### Screening crystals of space group Cm that contain oxygen by density

Which of 10 crystals of space group Cm that contain oxygen has a density of 5.442 g/cm³, within 0.090 g/cm³? We calculate the density for one candidate at a time, with PBEsol in VASP. Each candidate comes with a known mean atomic mass, listed below.

| candidate | mean atomic mass (u) |
|---|---|
| In4Si2GeSnO14 | 42 |
| Ta2NbWO6 | 73 |
| TaInBiSbO8 | 63 |
| LaSc3Bi2O9 | 56 |
| MgCdCuO3 | 41 |
| PbH2O2 | 48 |
| ZrHf2TiO8 | 52 |
| MgZn2CdO4 | 41 |
| CaHf2ZnO4F4 | 50 |
| La4B2N2O3 | 59 |

We draw on earlier results for crystals of space group Cm that contain oxygen. In these, a higher mean atomic mass mostly means a higher density. That steers the choice.

Candidate one is LaSc3Bi2O9. The calculation gives 6.859 g/cm³. This is too high. So we pick a crystal with a lower mean atomic mass: PbH2O2, with 48 u. It gives 6.874 g/cm³. PbH2O2 breaks the rule of thumb. Its result moves away from the target. The mean atomic mass alone does not decide. We continue. We need a lower value, so we move to a lower mean atomic mass. MgCdCuO3 has 41 u and gives 5.321 g/cm³. We draw a straight line through the last two points. It predicts the target near a mean atomic mass of 42 u. The closest remaining candidate is In4Si2GeSnO14 (42 u). Its result is 5.463 g/cm³. That matches the target of 5.442 g/cm³, and we stop here after four runs.